Reaching a target strain normal to the plane in LuBO3 (R-3c) through the biaxial strain in the (0001) plane

The task is to find the biaxial strain in the (0001) plane that gives LuBO3 (R-3c) a strain normal to the plane of 1.114 % within 0.200 %. Each run is a PBE+D3(BJ) calculation in CP2K. We can run the calculations at -2, -1, +1 and +2 % and at no other setting.

The first run is at +1 % and gives -1.226 %. So far the value is too low. The next setting follows from the fact that a crystal that is stretched in a plane usually gets thinner across it, which points to -1 %. Its result is 1.238 %. This is close enough to 1.114 %, and the search ends after two runs.